This section describes a search among 9 crystals that contain tellurium for an effective electron mass of 0.09 mₑ, allowing 0.01 mₑ. Candidates are calculated one at a time with HSE06 in VASP 6.6.1. As a starting point, earlier calculations supply the minimum direct gap of each candidate, summarised below.

| candidate | minimum direct gap (eV) |
|---|---|
| GaAgTe2 (I-42d) | 1.188 |
| ZnTe (wurtzite) | 2.194 |
| AlCd2CuTe4 (I-42m) | 1.787 |
| AlAuTe2 (I-42d) | 1.144 |
| Mg2ZnCdTe4 (Cm) | 2.290 |
| MgBeCd2Te4 (P3m1) | 2.071 |
| AlAgTe2 (I-42d) | 2.074 |
| Al2CuAgTe4 (I-42m) | 1.468 |
| AlCuTe2 (I-42d) | 2.196 |

Among crystals that contain tellurium, a larger minimum direct gap mostly goes with a larger effective electron mass, as earlier results show. This tells us which candidates to try first.

We begin with Mg2ZnCdTe4, whose effective electron mass comes out at 0.16 mₑ. This is too high, so the next candidate should have a smaller minimum direct gap. We take AlAuTe2, with a minimum direct gap of 1.144 eV, and obtain 0.09 mₑ. This value lies within the tolerance of the target, so this crystal is the one we were looking for.